I look for a formation energy of -0.77 eV/atom, within 0.10 eV/atom, among 11 crystals that contain tantalum. Each candidate is calculated separately with r2SCAN in the unnamed code.

Known mean nearest-neighbour distances of the candidates, from earlier calculations:

| candidate | structure | mean nearest-neighbour distance (Å) |
|---|---|---|
| Ta5NbCN2 | P1 | 2.16 |
| TaNbVC2 | R3m | 2.14 |
| TaPd | R-3m | 2.85 |
| Ta8NiPt3 | P422 | 2.62 |
| TiTaAlC | P-3m1 | 2.32 |
| TaAlCu2 | P4mm | 2.56 |
| Ta2O5 | C2/c | 1.89 |
| Ti3Ta | Fm-3m | 2.83 |
| TaCoSi2 | Pmmm | 2.57 |
| BaTaAlPbO6 | F-43m | 2.13 |
| Ta3NbCr8 | P3m1 | 2.55 |

For crystals that contain tantalum, I know from earlier results that the formation energy is mostly higher when the mean nearest-neighbour distance is larger. I pick candidates accordingly.

TaCoSi2 comes first. It gives -0.13 eV/atom.

Too high. Moving to a smaller mean nearest-neighbour distance, the next choice is TiTaAlC (2.32 Å), which yields -0.73 eV/atom.

That is the crystal sought. I needed two runs to find it.